Here we search 13 films with (10-10) faces for one whose surface energy comes to 0.5 J/m² within 0.1 J/m². Calculations with PBEsol in Quantum ESPRESSO are run for one candidate at a time.

Earlier calculations already give the mean nearest-neighbour distance of each candidate, as listed in the following table.

| candidate | crystal structure | film | mean nearest-neighbour distance (Å) |
|---|---|---|---|
| Pb3Te2Se(10-10) | P-3m1 | 3.9 Å | 2.898 |
| CsC8(10-10) | P6/mmm | 8.6 Å | 1.612 |
| Al2GaInO6(10-10) | P-3m1 | 8.2 Å | 1.882 |
| HfTa2C3(10-10) | P-3m1 | 5.5 Å | 2.035 |
| RhAgO2(10-10) | P6_3/mmc | 7.9 Å | 2.023 |
| ZnTe(10-10) | wurtzite | 3.7 Å | 2.568 |
| YSc2N3(10-10) | P-3m1 | 5.6 Å | 2.018 |
| CuAuSb2(10-10) | P-3m1 | 14.9 Å | 2.641 |
| TiMoN2(10-10) | P-3m1 | 9.8 Å | 2.075 |
| HgTe(10-10) | wurtzite | 8.0 Å | 2.761 |
| LaZnNi(10-10) | P-62m | 18.5 Å | 2.677 |
| Mg2ZnO3(10-10) | P-3m1 | 7.8 Å | 1.957 |
| InCuO2(10-10) | R-3m | 4.8 Å | 1.870 |

To choose among the candidates, we relied on a trend seen in earlier results for films with (10-10) faces: a larger mean nearest-neighbour distance mostly goes with a lower surface energy. We start with Al2GaInO6(10-10). Its surface energy is 1.1 J/m². This is too high, so we next take a crystal with a larger mean nearest-neighbour distance: TiMoN2(10-10), whose mean nearest-neighbour distance is 2.075 Å. It gives 2.2 J/m². With TiMoN2(10-10), the value went the wrong way, contrary to what the rule of thumb suggests. Evidently the mean nearest-neighbour distance alone does not decide the outcome. We carry on. Since we are above the target, we look for a larger mean nearest-neighbour distance. For CuAuSb2(10-10) it is 2.641 Å, and the result is 0.5 J/m². We can stop here, since CuAuSb2(10-10), at 0.5 J/m², is close enough to 0.5 J/m². The search took three runs.